### Finding the strain along [100] under uniaxial stress that gives Ta3CN2 (Pmm2) the volume per atom we want

We now use VASP and PBEsol to find out at what strain along [100] under uniaxial stress the volume per atom of Ta3CN2 (Pmm2) comes to 11.43 Å³, allowing a tolerance of 0.01 Å³. You cannot pick any setting you like, though. A run can be carried out at -2.4, -1.6, -0.8 and 0 % only.

We begin at 0 %, which gives 11.48 Å³. With the value currently too high, we can use the fact that stretching a crystal usually gives it more volume. This points us to -0.8 %, which gives 11.43 Å³. This lies within the tolerance, so the search is finished after two runs.